The task is to identify which of 9 crystals that contain indium has a bulk modulus of 51.0 GPa, within 3.0 GPa. The bulk modulus is calculated with PET-OMAD-S in UPET 0.3.1, one candidate at a time.

For each candidate, the formation energy is available from earlier calculations. The values are as follows.

| candidate | formation energy (eV/atom) |
|---|---|
| LiGaInPt (F-43m) | −0.539 |
| GaInP2 (P-4m2) | −0.281 |
| In7BAs8 (Pmm2) | −0.071 |
| In6Sb3AsP2 (Pmm2) | −0.107 |
| YGa4InN6 (Cm) | −0.597 |
| AlIn5Sb4N2 (Pm) | 0.105 |
| LuInN2 (P4/mmm) | −0.710 |
| HfInAu2 (Heusler) | −0.432 |
| Ga5InAs4P2 (Pm) | −0.302 |

In earlier results for crystals that contain indium, the crystals with a higher formation energy mostly have a lower bulk modulus. The search makes use of this.

The search begins with LiGaInPt, which gives 102.5 GPa. This is too high, so a crystal with a higher formation energy is taken next. The choice is In6Sb3AsP2, with a formation energy of −0.107 eV/atom, and it gives 48.9 GPa. Accordingly, this is the crystal sought, and the search is concluded.